We wish to know the thickness of a film with (001) faces at which the electron affinity of ThGeO4 (I4_1/a) comes to 2.33 eV, give or take 0.01 eV. Calculations with HSE06, carried out in VASP, will settle the question. The crystal structures had been relaxed beforehand with r2SCAN. Runs are available at 5.7, 8.6, 11.5 and 14.3 Å only, so the answer must be sought among these settings.

The opening run is made at 11.5 Å, and it returns 2.26 eV. This is too low, and a single run cannot tell us which way to go, so a second run is made at 8.6 Å. It gives 2.29 eV. Not far enough yet, although the direction is right. A run further on, at 5.7 Å, returns 2.33 eV. We are within the tolerance, so the search is complete.